This search aimed to find the strain along [11-20] under uniaxial stress that brings the density of V2Sn2SeS7 (P3m1) to 4.396 g/cm³, within 0.004 g/cm³. All runs used PET-OMat-S+D3(BJ) in UPET. Only the settings -2, -1, 0, +1 and +2 % were available for the runs.

We started at 0 %, which gave 4.424 g/cm³. Because stretching a crystal usually lowers its density and the last result was too high, the next setting followed directly: +2 %. Its run gave 4.384 g/cm³. The last two runs, joined by a straight line, pointed to about +1.4 %. The next run was at +1 %, the nearest available setting, and gave 4.403 g/cm³. Neither +1 % nor +2 % gave a result within the tolerance, although 4.396 g/cm³ lay between their results and no setting exists between them. The nearer one was +1 %, at 4.403 g/cm³. Interpolating linearly gave roughly +1.4 % for the target.

All runs described above are listed below in the order in which they were made.

| strain (%) | density (g/cm³) |
|---|---|
| 0 | 4.424 |
| 2 | 4.384 |
| 1 | 4.403 |